### Locating the pressure that sets the lattice parameter a of WSnO5 (Cm)

Calculations with PBEsol in the unnamed plane-wave code were used to find the pressure at which WSnO5 (Cm) has a lattice parameter a of 12.3295 Å, within 0.0100 Å. The calculations are limited to 0, 2.5, 5 and 10 GPa.

The first run, at 0 GPa, gave 12.4763 Å.

So far the result is too high. It is known that pressure usually shortens the lattice parameters. The search therefore moves to 5 GPa. There the value is 12.3333 Å.

This lies within the tolerance of the target value. No further runs are needed.